**Which of the crystals of space group C222_1 has the wanted minimum direct gap**

The target is a minimum direct gap of 5.622 eV, within 0.200 eV. There are 9 crystals of space group C222_1 to choose from. Each is calculated in turn with LDA in VASP. Before these calculations, the structures had been relaxed with r2SCAN. For each candidate, the known mean atomic mass is shown in the table.

```
candidate  mean atomic mass (u)
AlB2Sb3                   68.98
SnPbF4                    66.98
SiO2                      20.03
GeO2                      34.88
SiGeO4                    27.45
SnSiO4                    35.13
CO2                       14.67
AlGa2Sb3                  88.62
SnO2                      50.24
```

Among crystals of space group C222_1, a higher mean atomic mass mostly goes with a smaller minimum direct gap. This follows from earlier results and guides the search.

We start with AlGa2Sb3, which gives 0.304 eV. This is under the target. Next is SiGeO4, with a lower mean atomic mass of 27.45 u. The result is 4.333 eV. Since the value is too low, we move to a lower mean atomic mass. The candidate is CO2 (14.67 u), which gives 6.848 eV. Joining the last two results by a straight line points to a mean atomic mass near 20.90 u. SiO2 is nearest among those left, with 20.03 u, and gives 5.499 eV. This matches the target of 5.622 eV. The search stops with this crystal.